Search among 8 crystals of space group R3m for one with a Fermi velocity of 3.6 ×10⁵ m/s, with a tolerance of 0.1 ×10⁵ m/s. The Fermi velocity of each candidate is calculated in turn, with PW91 in SIESTA. Structures were relaxed beforehand with r2SCAN. For guidance, the table gives the known mean atomic mass of every candidate.

<table>
<tr><th>candidate</th><th>mean atomic mass (u)</th></tr>
<tr><td>ZrMoCN</td><td>53.3</td></tr>
<tr><td>NaMoSO</td><td>41.7</td></tr>
<tr><td>NbWSiC</td><td>79.2</td></tr>
<tr><td>TiMoCN</td><td>42.5</td></tr>
<tr><td>TiWSiC</td><td>68.0</td></tr>
<tr><td>HfWSiC</td><td>100.6</td></tr>
<tr><td>TaWSiC</td><td>101.2</td></tr>
<tr><td>HfMoCN</td><td>75.1</td></tr>
</table>

Within crystals of space group R3m, earlier results mostly pair a higher mean atomic mass with a lower Fermi velocity. The selection follows this.

Starting with NbWSiC, the result is 3.8 ×10⁵ m/s. Too high. Next is HfWSiC, which has a higher mean atomic mass (100.6 u), giving 3.7 ×10⁵ m/s. Found it. This crystal meets the tolerance after two runs.